At which biaxial strain in the (001) plane does the density of NbWMo3 (Fmm2) reach 11.45 g/cm³, within 0.02 g/cm³? We answer this with MACE-MPA-0 calculations in MACE. You can only run the calculation at the following settings: -1, 0, +1 and +2 %.

At 0 %, the first calculation gives 11.57 g/cm³. We move to +1 %, since the value so far is too high and stretching a crystal usually lowers its density. This run gives 11.46 g/cm³. That is close enough to the target of 11.45 g/cm³, and we stop after two runs.